## The electronic permittivity across crystals that contain sulfur and the choice of a candidate

In this protocol the electronic permittivity of 9 crystals that contain sulfur is calculated one crystal after the other with PBEsol in VASP until one of them reaches 4.38 within 0.10. Values of the band gap from earlier calculations are available for all candidates and are listed below.

<table>
<tr><th>candidate</th><th>band gap (eV)</th></tr>
<tr><td>CuAg2Se2C3SN3 (Cm)</td><td>1.80</td></tr>
<tr><td>VCu3S4 (P-43m)</td><td>1.05</td></tr>
<tr><td>Na3TaS4 (P-43m)</td><td>3.24</td></tr>
<tr><td>Mg4TeSe2S (I-42m)</td><td>2.36</td></tr>
<tr><td>Ba3SeS2 (P-3m1)</td><td>1.91</td></tr>
<tr><td>Zn2SeS (I-42d)</td><td>1.62</td></tr>
<tr><td>MgCdSeS (Pmm2)</td><td>1.58</td></tr>
<tr><td>MgCdS2 (Cm)</td><td>2.01</td></tr>
<tr><td>Mg5CdS6 (P31m)</td><td>2.90</td></tr>
</table>

Earlier results for crystals that contain sulfur show that those with a larger band gap mostly have a lower electronic permittivity, and this guides the choice of the next candidate.

We begin with Mg4TeSe2S, and the calculation gives 4.89. The result is above the target, so we continue with Mg5CdS6, a candidate with a larger band gap (2.90 eV), and obtain 4.39. That agrees with the target of 4.38 closely enough, so this is the crystal in question, and the search stops.